We search 13 crystals that contain phosphorus for a crystal with a mean nearest-neighbour distance of 2.348 Å, accepting deviations up to 0.010 Å. Each candidate is calculated separately with HSE06 in VASP. The table below gives the known mean atomic mass of all candidates.

| candidate | mean atomic mass (u) |
|---|---|
| CdSnP2 (I-42d) | 73 |
| AlGaAsP (Pmm2) | 51 |
| GaP (zinc blende) | 50 |
| Be2SiGeAs2P2 (P1) | 41 |
| GaInAsP (I-4m2) | 73 |
| Ga3InP4 (P-43m) | 56 |
| B4SbP3 (I-42m) | 32 |
| MgAs2P2 (P2_1/c) | 47 |
| ScCdPS (R3m) | 55 |
| Ga3CuAsPTe2 (I2_12_12_1) | 79 |
| MgBe3Ge4P8 (C2) | 37 |
| CuSiPS (R3m) | 39 |
| AgAu2PSe4 (I-42m) | 106 |

In earlier results for crystals that contain phosphorus, those with a higher mean atomic mass have mostly shown a larger mean nearest-neighbour distance too, and the selection of candidates relies on this. As the first candidate we take CdSnP2. Its mean nearest-neighbour distance comes out at 2.532 Å. The result is above the target, so we continue with MgAs2P2, a candidate with a lower mean atomic mass (47 u), and obtain 2.352 Å. Since the value falls inside the tolerance, the search ends here with this crystal as the one sought.